**Finding the pressure that gives H2C11OF4 (P-1) a target minimum direct gap**

Which pressure gives H2C11OF4 (P-1) a minimum direct gap of 2.879 eV, within 0.020 eV? We address this with HISS calculations in the unnamed code. Before computing these properties, we relaxed each structure with r2SCAN+D3(BJ). Calculations are available only at 0, 2, 4 and 6 GPa.

At 4 GPa, the first calculation yields 2.708 eV. The first value is too low. To learn which way to move, we run at 6 GPa. This gives 2.599 eV. A straight line through the last two runs reaches the target near 0.9 GPa. The nearest available setting is 0 GPa. It gives 3.041 eV. The last two runs define a straight line. This line meets the target at about 2.2 GPa. We use 2 GPa, the nearest available setting, and obtain 2.890 eV. The target, 2.879 eV, is thus met within the tolerance. In total the search took four runs.